I wanted one of 10 films with (001) faces with an ionisation energy of 5.6 eV, within 0.1 eV. The candidates were calculated one by one with PBEsol in SIESTA 5.4.2.

The table below lists the band gap of each candidate, as known from earlier calculations.

| candidate | crystal structure | film | band gap (eV) |
|---|---|---|---|
| CsReO4(001) | I4_1/amd | 11.0 Å | 4.115 |
| BeInN(001) | Cmce | 5.0 Å | 0.808 |
| PtI2(001) | P2_1/c | 10.2 Å | 0.504 |
| LaNbO4(001) | I4_1/a | 8.8 Å | 3.747 |
| SiGeO4(001) | P2_1/c | 9.4 Å | 2.463 |
| CdBiS2Cl(001) | Pnma | 18.8 Å | 0.948 |
| BaLaHfBiO6(001) | – | 9 Å, Bi at the surface | 2.605 |
| NaCl(001) | rock salt | 14.0 Å | 5.200 |
| NaTaO3(001) | Pnma | 10.9 Å | 2.846 |
| TaAlO4(001) | P2/c | 7.3 Å | 2.923 |

Earlier results for films with (001) faces show that a larger band gap mostly goes with a higher ionisation energy, so that's a useful guide for picking the next candidate.

First up: LaNbO4(001), with an ionisation energy of 6.7 eV. Too high. Moving to a smaller band gap, the next candidate is SiGeO4(001) (2.463 eV), which gives 7.1 eV. SiGeO4(001) went in the opposite direction to what the band gap suggested, so the band gap is only a rough guide. Since the result is above the target, I picked a crystal with a smaller band gap, PtI2(001) with 0.504 eV, and got 5.6 eV. This one meets the target of 5.6 eV, so the search ends here after three runs.